# Search among crystals that contain gallium for a target volume per atom

One candidate at a time, the volume per atom of 12 crystals that contain gallium is calculated with PBEsol in VASP until one comes to 23.18 Å³, within 0.60 Å³. The mean atomic mass of each candidate is already known and is listed below.

```
candidate   structure  mean atomic mass (u)
YGa2N3           P3m1                 45.06
La2AlGaSe6     P4/mmm                 84.84
Mg2GaAgS4       I-42m                 44.31
GaInHgSe4         I-4                100.15
AlGa3As2N2       Fmm2                 51.75
GaSbAsP           R3m                 74.34
Y2Ga5N7          R-3m                 44.61
GaAsS4            I-4                 45.48
YGa2InN4         P3m1                 49.90
GaTlTeSe           Pm                120.17
YGaIn2N4       I4/mmm                 55.54
GaIn2P3         P-3m1                 65.38
```

Trend from earlier results, limited to crystals that contain gallium: higher mean atomic mass, mostly larger volume per atom. Candidates are picked accordingly.

Run 1 is YGaIn2N4. Its volume per atom is 12.36 Å³.

Too low. The next choice is La2AlGaSe6, whose mean atomic mass is higher at 84.84 u. It yields 23.61 Å³.

This is the crystal sought, and the search ends.